# Screening of films that contain iridium for a specified density of states near the Fermi level

The aim was to find, among 12 films that contain iridium, a crystal whose density of states near the Fermi level equals 0.36 states/eV per atom to within 0.04 states/eV per atom. Each candidate was calculated in turn using PBE in CP2K.

Values of mean nearest-neighbour distance for each candidate, taken from earlier calculations, are listed below.

| candidate | crystal structure | film | mean nearest-neighbour distance (Å) |
|---|---|---|---|
| Ni2PtIrSi4(010) | – | 12 Å, Pt at the surface | 2.34 |
| Ir5Se2O8(100) | – | 11 Å, Se at the surface | 2.02 |
| Zr2Al3Ir3(111) | – | 9 Å, Al at the surface | 2.72 |
| PdIrGe(100) | P4/nmm | 5.8 Å | 2.50 |
| NiIrGe(001) | P4/nmm | 6.1 Å | 2.58 |
| Ti2Ir2Si3Ge(010) | – | 9 Å, Ge at the surface | 2.42 |
| Pd2Ir(010) | Cmmm | 11.6 Å | 2.71 |
| CoIrMo2(101) | – | 8 Å, Ir at the surface | 2.58 |
| CoNi2IrSi2Ge2(001) | – | 9 Å, Ir at the surface | 2.35 |
| Ti2AlIr2Si3(010) | – | 9 Å, Al at the surface | 2.42 |
| TiIr2WO8(001) | Immm | 9.8 Å | 1.95 |
| TiIrSi2(010) | P2_1/m | 4.0 Å | 2.51 |

Earlier data for films that contain iridium suggest that the mean nearest-neighbour distance and the density of states near the Fermi level vary together: where the mean nearest-neighbour distance is larger, the density of states near the Fermi level is mostly higher as well. The choice of candidates followed this pattern.

The initial candidate was Zr2Al3Ir3(111), whose density of states near the Fermi level came out at 0.52 states/eV per atom. With the result above the target, the search moved to NiIrGe(001), whose mean nearest-neighbour distance is smaller at 2.58 Å, and obtained 1.26 states/eV per atom. The calculation for NiIrGe(001) moved the result in the wrong direction, showing that other factors besides the mean nearest-neighbour distance play a part. The search went on. To lower the value, a candidate with a smaller mean nearest-neighbour distance was selected. Ir5Se2O8(100), with 2.02 Å, gave 0.72 states/eV per atom. Since the value was too high, TiIr2WO8(001) was calculated next, its mean nearest-neighbour distance of 1.95 Å being smaller. The result was 0.33 states/eV per atom. As the value lies within the tolerance, this is the crystal sought, found after four runs.